Which of the point defects in crystals that contain nitrogen meets a target change in volume per atom

Among 11 point defects in crystals that contain nitrogen, which one reaches a change in volume per atom of 2.6 %, within 0.2 %? Calculations with PET-OMAD-S in UPET 0.3.1 go through them one at a time.

Earlier calculations already give the distance to the site's neighbours of each candidate:

```
candidate,crystal structure,defect,mean distance to neighbours (Å)
AlIn5N6,P3m1,"Si-doped, cell of 36 atoms",1.793
TaWN2,P-6m2,"P-doped, cell of 36 atoms",2.332
Ga5AsP2N2,R3m,20% Mg,2.021
TiNb3C2N2,P3m1,16.7% Hf,2.291
WN,P6_3mc,"V-doped, cell of 32 atoms",2.141
ZrHf5N6,C2/m,8.33% Se,2.518
Hf3TiN4,I4/mmm,"P-doped, cell of 32 atoms",2.401
TiNbCN,P4/mmm,"Ta-doped, cell of 32 atoms",2.159
AlGa2As2N,Imm2,"Te-doped, cell of 30 atoms",2.608
HfTiCN,P4/mmm,"12.5% Zr, +0.5% biaxial strain in the (001) plane",2.243
Zr3HfN4,P-3m1,5.56% Ti,2.217
```

In earlier results for point defects in crystals that contain nitrogen, a larger change in volume per atom mostly came with a larger distance to the site's neighbours, so the distance to the site's neighbours serves as a guide. First up is Ga5AsP2N2 with 20% Mg, which gives -0.2 %. Since the value falls short, we turn to TiNb3C2N2 with 16.7% Hf, with a larger distance to the site's neighbours of 2.291 Å. The result is 1.4 %. A linear estimate from the last two results points to a distance to the site's neighbours of about 2.494 Å. The closest remaining candidate is ZrHf5N6 with 8.33% Se (2.518 Å), which gives 5.7 %. Joining the last two results with a straight line suggests a distance to the site's neighbours near 2.354 Å. Among those left, P-doped TaWN2 is nearest with 2.332 Å. It comes out at 2.6 %. That is a match, which ends the search after four runs.